# Screening of crystals of space group P3m1 that contain selenium for a target maximum atomic spin moment

Among 14 crystals of space group P3m1 that contain selenium, a crystal with a maximum atomic spin moment of 0.846 μB within 0.040 μB is sought. The candidates are calculated one after another with PBE+D3(BJ) in the unnamed plane-wave code. The mean nearest-neighbour distance of each candidate, known from earlier calculations, is listed in the following table.

| candidate | mean nearest-neighbour distance (Å) |
|---|---|
| VW3Se8 | 2.5193 |
| NbVSe2S2 | 2.4504 |
| NbReSe2S2 | 2.4667 |
| ReW3Se2S6 | 2.4251 |
| VBiSe2S2 | 2.6149 |
| Ta3VSe8 | 2.5665 |
| ReMoSeS3 | 2.4169 |
| TaRe2SnSe3S5 | 2.4953 |
| V2W2Se7S | 2.4835 |
| VSn2Se3S3 | 2.5614 |
| VReSeS3 | 2.3817 |
| VSnSe4 | 2.6099 |
| VPSe2S2 | 2.4151 |
| VReSe2S2 | 2.4028 |

In earlier results for crystals of space group P3m1 that contain selenium, crystals with a larger mean nearest-neighbour distance were mostly found to have a larger maximum atomic spin moment, and this was taken into account in choosing the next candidate.

For VW3Se8, the first crystal calculated, the maximum atomic spin moment comes out as 0.747 μB. The result lies below the target. Accordingly, Ta3VSe8, whose mean nearest-neighbour distance of 2.5665 Å is larger, is calculated next and gives 0.847 μB. This crystal is therefore the one that was sought, and the search was concluded after two runs.